The search covers 10 crystals of space group P2_1/c, looking for a band gap of 3.3 eV within 0.1 eV, and each candidate is calculated individually with revTPSS in VASP. Before these calculations, all structures had been relaxed with PBEsol. For all candidates the mean atomic mass is known in advance, as shown in the following table.

```
candidate  mean atomic mass (u)
CdSb4                    119.89
RuSbS                     84.96
SnSiO4                    35.13
YTaO4                     55.64
IrBi2                    203.39
FeSbS                     69.89
YScAl2O6                  28.38
OsSbS                    114.68
CdP4                      47.26
La2YScO6                  50.77
```

The choice of candidates is guided by earlier results for crystals of space group P2_1/c, in which a higher mean atomic mass has mostly gone together with a smaller band gap.

1. SnSiO4 was calculated first and gives a band gap of 2.3 eV.
2. The result is too low, so a crystal whose mean atomic mass is lower comes next. That is YScAl2O6 (28.38 u), which gives 3.3 eV.

That matches the target of 3.3 eV, and the search ends after two runs.